### Searching single layers for a target maximum atomic spin moment

Which of these 8 single layers reaches a maximum atomic spin moment of 2.288 μB, to within 0.070 μB? To find out, we run PBE calculations in CP2K, one crystal after another. Before these calculations, the crystal structures had been relaxed with PBEsol. For reference, the candidates and their densities of states near the Fermi level from earlier calculations are:

| candidate | DOS within 0.2 eV of the Fermi level (states/eV per atom) |
|---|---|
| IrRuCl6 | 0.85 |
| ReW2MoSeS7 | 0.41 |
| HfVTe2Se2 | 0.46 |
| Fe2SbCl | 0.40 |
| VBiSb2Br2 | 0.75 |
| HfVSe2S2 | 0.38 |
| Sr2FeI2O2 | 0.25 |
| HfVSe4 | 0.39 |

Earlier results for single layers show that those with a higher density of states near the Fermi level mostly have a smaller maximum atomic spin moment. This guides which candidate to try next.

Our first calculation is for ReW2MoSeS7, with a result of 0.475 μB. Too low, so we pick a candidate with a lower density of states near the Fermi level. Sr2FeI2O2 has 0.25 states/eV per atom and gives 3.378 μB. A linear estimate from the last two results points to a density of states near the Fermi level of roughly 0.31 states/eV per atom. We take HfVSe2S2, at 0.38 states/eV per atom the nearest one left, and obtain 1.414 μB. The search ends here without a match. Based on the results so far and the rule that guided the search, the wanted crystal should have a density of states near the Fermi level between 0.25 states/eV per atom and 0.38 states/eV per atom, but none of the untried candidates falls in that range. The closest result came from HfVSe2S2, at 1.414 μB.